My goal was a longitudinal speed of sound of 3.228 km/s for BaSe (rock salt), within 0.030 km/s, by adjusting the share of Se replaced by Te. I did the calculations in UPET 0.3.1 at the PET-OMAD-S level. Runs are possible only at 0, 25, 50, 75 and 100 %.

At 100 %, the first result was 3.114 km/s. The value from my first run was too low, and that run had used the last setting available in that direction. That left one side only, so I tried 50 % and got 3.357 km/s.

A straight line through the last two runs reaches the target at about 77 %. The nearest setting I could use was 75 %, and it gave 3.244 km/s. That falls within the tolerance, so I did not need further runs. It took three runs in all.